Finding the thickness of a film with (10-10) faces that gives Ni2Pd (CdI2 type) a chosen mean nearest-neighbour distance

Our aim is a mean nearest-neighbour distance of 2.463 Å for Ni2Pd (CdI2 type), within 0.002 Å, by choosing the thickness of a film with (10-10) faces. We find the right setting through PBE calculations done with VASP 6.6.1. For this question, results are available only for 4.6, 6.9, 9.1 and 11.4 Å.

The first run, at 9.1 Å, gives 2.458 Å.

This is too low, and a single run does not tell us which way to go, so we make a second run at 6.9 Å. It gives 2.453 Å.

Since the last change went in the wrong direction, we turn to 11.4 Å, on the opposite side. The result is 2.464 Å.

With this, the target of 2.463 Å is met within the tolerance, and we stop.